Of 14 crystals that contain nitrogen, which reaches a density of 5.44 g/cm³, within 0.30 g/cm³? Calculations with MACE-MPA-0 in MACE answer this, one candidate at a time. The mean atomic mass of each candidate is already known:

```json
[
  {"candidate": "ScAl3N4", "structure": "Cm", "mean atomic mass (u)": 22.74},
  {"candidate": "Hf2N", "structure": "CdI2 type", "mean atomic mass (u)": 123.66},
  {"candidate": "Lu2Al3N5", "structure": "Immm", "mean atomic mass (u)": 50.09},
  {"candidate": "Ga4PN3", "structure": "Pm-3m", "mean atomic mass (u)": 43.99},
  {"candidate": "HfTiN2", "structure": "C2/m", "mean atomic mass (u)": 63.59},
  {"candidate": "AlIn3P2N2", "structure": "P3m1", "mean atomic mass (u)": 57.68},
  {"candidate": "Ti3AlN4", "structure": "C2/m", "mean atomic mass (u)": 28.33},
  {"candidate": "CuSeCN", "structure": "R3m", "mean atomic mass (u)": 42.13},
  {"candidate": "ZrHfCrN3", "structure": "P3m1", "mean atomic mass (u)": 60.62},
  {"candidate": "Hf4Cr2BN", "structure": "P-3m1", "mean atomic mass (u)": 105.35},
  {"candidate": "Ga7BiAs3N3", "structure": "R3m", "mean atomic mass (u)": 68.84},
  {"candidate": "ScCN", "structure": "C2/m", "mean atomic mass (u)": 23.66},
  {"candidate": "TaNb7N8", "structure": "P2/m", "mean atomic mass (u)": 58.96},
  {"candidate": "Zr3HfCr2N6", "structure": "P-3m1", "mean atomic mass (u)": 53.35}
]
```

For crystals that contain nitrogen, earlier results link a higher mean atomic mass to a higher density in most cases. The choice follows this rule. The first candidate is HfTiN2, with a density of 9.82 g/cm³. This is too high, so the next candidate has a lower mean atomic mass: ScAl3N4, with 22.74 u. It gives 3.26 g/cm³. Following a linear estimate, the target should lie at a mean atomic mass of about 36.32 u. No remaining crystal is closer to this than CuSeCN, at 42.13 u. Its result is 3.53 g/cm³. The result lies below the target, so ZrHfCrN3 is tried next, as its mean atomic mass is higher (60.62 u). It gives 9.42 g/cm³. The last two results, joined by a straight line, suggest a mean atomic mass of about 48.13 u. The nearest candidate still available is Lu2Al3N5 at 50.09 u. It gives 7.90 g/cm³. Too high. Next is a crystal with a lower mean atomic mass: Ga4PN3, at 43.99 u. It gives 6.20 g/cm³. No candidate was found for the target of 5.44 g/cm³. The expected mean atomic mass lies between 42.13 u and 43.99 u, as set by the results and the search rule, and no untried candidate has a value there. Ga4PN3 came closest, with 6.20 g/cm³.